This search targets a minimum direct gap of 2.01 eV, within 0.01 eV, for ZnGeP2 (I-42d). The variable is the biaxial strain in the (110) plane, and TASK calculations in GPAW 26.7.0 supply each value. We take the geometries from an earlier relaxation with HSE06. Only the settings -1.5, -1, -0.5 and 0 % enter the calculations, so the answer must come from among them.

A first run at -1.5 % returns 1.90 eV. The initial run, at the extreme setting, undershoots. Since nothing lies further out, the search continues inward with -0.5 %, which returns 2.11 eV. A linear estimate places the target at about -0.98 %. Taking the nearest available setting, -1 %, we obtain 2.01 eV. This is within the tolerance of the target value, so the search ends.

All of these runs appear in the following table, in the order in which they were carried out.

```
strain (%)  minimum direct gap (eV)
-1.5                           1.90
-0.5                           2.11
-1                             2.01
```